# Selecting one of the crystals that contain lead by its mean nearest-neighbour distance

Calculations with PBEsol in Quantum ESPRESSO were made one candidate at a time to find which of 13 crystals that contain lead had a mean nearest-neighbour distance of 2.712 Å, with a tolerance of 0.030 Å. The mean atomic mass of each candidate was already known and is listed in the following table.

| candidate | structure | mean atomic mass (u) |
|---|---|---|
| CaZrPd2Pb | Cmmm | 110.3 |
| ZnPbSeS | P3m1 | 95.9 |
| Pb2PH | P3m1 | 111.6 |
| Y3PbS4 | Pm-3m | 75.3 |
| CoHgPb2O4 | P4/mmm | 92.2 |
| Nb3Pb | Pm-3n | 121.5 |
| Na2SrPbS4 | I-42m | 58.6 |
| TiRuPb2O6 | P4/mmm | 65.9 |
| ZnPbTe2 | P3m1 | 131.9 |
| Ti3Pb | P6_3/mmc | 87.7 |
| Si5Ge3PbC3 | P3m1 | 50.1 |
| Si2GePb2C3 | Fmm2 | 72.4 |
| SrHf2Si6PbO18 | P312 | 39.6 |

Among crystals that contain lead, a higher mean atomic mass had mostly gone with a larger mean nearest-neighbour distance in earlier results. The choice of candidates followed this trend.

A first calculation, for ZnPbTe2, gave a mean nearest-neighbour distance of 2.800 Å. This was too high, so a crystal with a lower mean atomic mass was taken next: Nb3Pb, whose mean atomic mass was 121.5 u. It gave 2.729 Å. This result met the target of 2.712 Å within the tolerance, so the crystal sought had been identified after two runs.